The target is a volume per atom of 17.347 Å³ ± 0.060 Å³ for V3Sb2 (R-3m). The required share of Sb replaced by Bi is found from PBEsol runs in GPAW 26.7.0. Calculations are available only at 0, 25, 50, 75 and 100 %.

Starting at 25 % gives 17.523 Å³. Since the result is too high and a single run fixes no direction, 75 % is tried next and gives 18.124 Å³.

A straight line through the last two runs reaches the target at about 10 %. The nearest available setting, 0 %, gives 17.335 Å³. With 17.335 Å³, the run at 0 % meets the target. The search took three runs.